The aim is to find the pressure that gives MgZn (CsCl type) a mean nearest-neighbour distance of 2.72 Å, to within 0.01 Å. Runs with PET-MAD-S 1.6 in UPET settle the question. Runs are available only at the following settings: 0, 2.5, 5 and 7.5 GPa.

The first run, at 0 GPa, gives 2.82 Å.

So far the result is too high. It is known that pressure usually brings the atoms closer together, which points the search toward 2.5 GPa. That run gives 2.78 Å.

Going the same way a bit further, the run at 5 GPa gives 2.75 Å.

Drawing a straight line through the last two results puts the target near 7.5 GPa. The closest setting on offer is 7.5 GPa, and it gives 2.72 Å.

That is within the tolerance of the target, so the search ends after four runs in total.